Target: a maximum atomic spin moment of 0.875 μB ± 0.009 μB for AlFeRe2 (Pmmm). Runs with PBE in FLEUR vary the biaxial strain in the (001) plane until the target is met. The geometries are those relaxed beforehand with PBEsol. Runs are possible only at -2.25, -1.5, -0.75 and 0 %.

Starting at 0 %, the calculation returns 0.987 μB. The first run sits at an end of the available range, and its value is too high. This leaves settings on one side only. The next run uses −1.5 % and gives 0.899 μB. A straight line through the last two results puts the target at roughly −1.91 %. At −2.25 %, the nearest setting available, the value is 0.856 μB. No setting reaches 0.875 μB within the tolerance. −2.25 % and −1.5 % are neighbours, and their results bracket the target, but neither lies within the tolerance. The closest is −2.25 %, with 0.856 μB. A straight line between the two results reaches 0.875 μB at about −1.92 %.

In order of execution, the runs are as follows.

```
strain (%),max. spin moment of an atom (μB)
0,0.987
-1.5,0.899
-2.25,0.856
```